**Searching among crystals that contain aluminium for a chosen minimum direct gap**

Suppose we need a crystal with a minimum direct gap of 1.5 eV, within 0.1 eV, from a set of 13 crystals that contain aluminium. Calculations with PBE in GPAW are done for one candidate after another. All structures were first relaxed with PBEsol and then used as they were.

We already know the mean atomic mass of every candidate, as the table below shows.

```
candidate   structure  mean atomic mass (u)
LaLuAl2O6       I-42m                 46.38
ScAl3N4          C2/m                 22.74
ScAlGa2Se6         R3                 68.52
ScAl2N3        P6_3mc                 23.49
Al2BAs3          P3m1                 48.26
AlGa7P8          P3m1                 47.68
Al2O3            Cmcm                 20.39
Sc5AlN6         P-6m2                 27.98
TaAlO4           C2/c                 45.32
AlInSbP           R3m                 73.63
AlInO3           R-3c                 37.96
Al2Ga3AsP4         Cm                 46.20
AlGaInSb3          Cm                 96.13
```

In earlier results for crystals that contain aluminium, the mean atomic mass and the minimum direct gap mostly move in opposite directions, those with a higher mean atomic mass having a smaller minimum direct gap. We follow this trend in choosing.

A first calculation for AlInSbP yields a minimum direct gap of 0.2 eV.

Since the result is too low, we move to Al2BAs3, whose mean atomic mass of 48.26 u is lower. Its result is 0.4 eV.

This is too low, so we turn to a crystal with a lower mean atomic mass: Sc5AlN6, with 27.98 u. It gives 1.5 eV.

That settles the search: this crystal is the one that was looked for.